Finding the pressure that gives GaAs (NiAs type) a chosen volume per atom

This section determines the pressure that brings the volume per atom of GaAs (NiAs type) to 18.709 Å³ within 0.100 Å³. The calculations use GFN1-xTB in tblite. We can run the calculation only at 0, 4, 8 and 12 GPa.

The first run, at 0 GPa, gives 19.784 Å³. The value so far is too high. Since pressure lowers the volume per atom, the next run moves to 4 GPa, which gives 18.723 Å³. The value falls within the tolerance, which concludes the search.